Screening of crystals that contain tin for Debye temperature

Which of 10 crystals that contain tin has a Debye temperature of 330.2 K, to within 7.0 K? To answer this, the Debye temperature is calculated for individual candidates in turn, using MACE-MPA-0 in MACE 0.3.16. Each candidate is listed below together with its known mean atomic mass.

```json
[
  {"candidate": "CoNi3Cu2Sn2", "structure": "Pm", "mean atomic mass (u)": 75},
  {"candidate": "Ba10Al10InSn", "structure": "Pmm2", "mean atomic mass (u)": 85},
  {"candidate": "Zn2SiSnO6", "structure": "R-3", "mean atomic mass (u)": 37},
  {"candidate": "Cu5AgSn2", "structure": "Pm", "mean atomic mass (u)": 83},
  {"candidate": "Sn4TeSe2S5", "structure": "Cm", "mean atomic mass (u)": 77},
  {"candidate": "SiSn2C3", "structure": "Cmc2_1", "mean atomic mass (u)": 50},
  {"candidate": "Si3Ge2Sn3C4", "structure": "Cm", "mean atomic mass (u)": 53},
  {"candidate": "SnPbSeS", "structure": "R3m", "mean atomic mass (u)": 109},
  {"candidate": "Si4Sn3C", "structure": "Pm", "mean atomic mass (u)": 60},
  {"candidate": "Cu2SnBi", "structure": "P-6m2", "mean atomic mass (u)": 114}
]
```

Earlier results for crystals that contain tin show that those with a higher mean atomic mass mostly have a lower Debye temperature. This guides the choice of the next candidate. The first candidate is Cu5AgSn2, whose Debye temperature comes out as 235.2 K. With the result too low, a candidate with a lower mean atomic mass is selected, namely Si4Sn3C at 60 u. It yields 287.4 K. A straight line through the last two results puts the target at a mean atomic mass of about 41 u. Of the remaining candidates, Zn2SiSnO6 comes nearest (37 u), and it gives 369.4 K. From a straight line through the previous two results, the target should lie at a mean atomic mass of about 48 u. The nearest remaining crystal, SiSn2C3 at 50 u, gives 488.3 K. Against the expected tendency, SiSn2C3 gives a result further from the target. The mean atomic mass evidently does not determine the outcome on its own, and the search proceeds. With the result too high, a candidate with a higher mean atomic mass is selected, namely Si3Ge2Sn3C4 at 53 u. It yields 330.8 K. This crystal meets the target of 330.2 K within the tolerance and is the one sought.